Using SevenNet-l3i5 in SevenNet, we search for the biaxial strain in the (010) plane that gives FeSe2 (Pnnm) a volume per atom of 17.12 Å³, within a tolerance of 0.03 Å³. Only the settings -1, 0, +1 and +2 % can actually be computed here.

At 0 %, the first result is 16.72 Å³. So far the result is too low. We know that stretching a crystal usually gives it more volume. That points us to +1 %, and this run gives 16.91 Å³. A straight line through the last two runs reaches the target at about +2.1 %. The nearest available setting is +2 %, and it gives 17.10 Å³. That meets the target, so we stop after three runs.

For reference, every run from this section is collected in the following table, from first to last.

```
strain (%),volume per atom (Å³)
0,16.72
1,16.91
2,17.10
```